At which pressure does the minimum optical phonon frequency of WS2 (P6_3/mmc) reach 36 cm⁻¹, within 1 cm⁻¹? I answer this question with r2SCAN+D3(BJ) calculations in VASP. I can only run the calculation at the following settings: 0, 2, 4 and 6 GPa.

The first run, at 0 GPa, gives 26 cm⁻¹.

The first run sat at one end of the available settings and fell short. That leaves me settings on one side only. The next is 4 GPa, and it gives 37 cm⁻¹.

That meets the tolerance, and the search is complete.